The question is which of 10 crystals of space group R-3m has a density of 12.17 g/cm³, within 0.40 g/cm³. The density is calculated with r2SCAN in the unnamed code, one candidate at a time. Here are the candidates with their mean atomic mass, which is known beforehand.

| candidate | mean atomic mass (u) |
|---|---|
| Ru | 101.1 |
| SnSb2 | 120.7 |
| K2ICl | 60.1 |
| Lu2AsP | 114.0 |
| Hg | 200.6 |
| FeAu | 126.4 |
| Re | 186.2 |
| Mg | 24.3 |
| LuAlN2 | 57.5 |
| V | 50.9 |

A rule of thumb from earlier work on crystals of space group R-3m: where the mean atomic mass is higher, the density is mostly higher. This guides the choice here.

For LuAlN2, the first one tried, the density is 8.84 g/cm³. Too low. A higher mean atomic mass should help, so Ru is next, with a mean atomic mass of 101.1 u, and it gives 12.06 g/cm³. So this crystal is the one, found after two runs.